Among 10 crystals of space group P-6m2 that contain oxygen, we look for one with a density of states near the Fermi level of 0.47 states/eV per atom ± 0.01 states/eV per atom. Candidates are calculated one by one with LDA in VASP 6.6.1.

Known volumes per atom of the candidates, from earlier calculations:

| candidate | volume per atom (Å³) |
|---|---|
| TiMnIn2O6 | 11.36 |
| NbVO4 | 10.92 |
| Ga2CdSnO6 | 12.30 |
| Sc2CO | 13.39 |
| WMoS2O2 | 13.97 |
| TiIn2FeO6 | 11.22 |
| TiIn2NiO6 | 11.15 |
| Al2CdSnO6 | 11.92 |
| In2CdSnO6 | 13.38 |
| TiIn2CoO6 | 11.13 |

Guide: among crystals of space group P-6m2 that contain oxygen, earlier results link a larger volume per atom with a lower density of states near the Fermi level in most cases.

The search starts with TiMnIn2O6, which gives 0.34 states/eV per atom.

The result is below the target. A smaller volume per atom is needed, so NbVO4 (10.92 Å³) comes next and gives 0.75 states/eV per atom.

The last two results give a linear estimate of about 11.22 Å³ for the volume per atom. Among the rest, TiIn2FeO6 (11.22 Å³) is nearest. It gives 0.47 states/eV per atom.

That is the crystal we were looking for, found after three runs.